Finding the share of S replaced by Te that gives MgCd2S3 (Imm2) a chosen mean nearest-neighbour distance

At which share of S replaced by Te does the mean nearest-neighbour distance of MgCd2S3 (Imm2) reach 2.6263 Å, within 0.0200 Å? Calculations with r2SCAN in VASP answer this. The choice is limited to 0, 33.3, 66.7, 83.3 and 100 %, since runs are possible only there.

At 100 %, the first run gives 2.8090 Å.

At the first setting, which lies at one end of those available, the value is too high. It follows that the next candidate is 66.7 %. This run gives 2.6245 Å.

That is close enough to 2.6263 Å. The search needed two runs in all.